**Band gap screening across crystals that contain magnesium**

Target: band gap equal to 1.02 eV within 0.10 eV, among 9 crystals that contain magnesium. Method PBEsol+DMFT, code w2dynamics, one candidate per run. Geometries come from an earlier relaxation with PBEsol. The calculations assume a paramagnet at 600 K.

The table lists the candidates and their mean atomic mass, which is known in advance.

```
candidate  structure  mean atomic mass (u)
MgVSe2          C2/m                  58.3
MgTiN2         I-42d                  25.0
MgVS2           C2/m                  34.8
Mg2NiTe3      P6_322                  81.7
MgMn2Co        F-43m                  48.3
Mg2VO3          C2/m                  24.6
MgNi5Te6       P-31m                  90.3
Mg2NbO3        P-3m1                  31.6
MgCo2Si      Heusler                  42.6
```

Previous results for crystals that contain magnesium say that a higher mean atomic mass mostly means a smaller band gap, at least within this group. The search relies on that.

1. Starting with MgCo2Si, the band gap comes out as 0.00 eV.
2. Too low. Moving to a lower mean atomic mass, I ran Mg2VO3 (mean atomic mass 24.6 u) and got 2.90 eV.
3. A straight line through the last two results puts the target at a mean atomic mass of about 36.3 u. The closest remaining candidate is MgVS2 (34.8 u), which gives 1.85 eV.

Nothing found. Going by the data collected and the rule the search follows, the window for mean atomic mass is 34.8 u to 42.6 u, and no remaining candidate sits inside it. The nearest value came from MgVS2: 1.85 eV.